Which share of Se replaced by S sets the maximum atomic spin moment of VSnSe4 (single layer) to a given value

The aim is the share of Se replaced by S at which VSnSe4 (single layer) has a maximum atomic spin moment of 0.674 μB (tolerance 0.010 μB). Runs were done with PBEsol in GPAW 26.7.0. The setting can only take the values 25, 50, 75 and 100 %.

At 50 % the result is 0.554 μB. Too low. With a single point the direction is unknown, so a second run at 25 %: 0.452 μB. Fitting a line through the last two results puts the target near 79 %. I ran the nearest setting, 75 %: 0.677 μB. That is close enough to 0.674 μB to be within the tolerance, so no further runs are needed.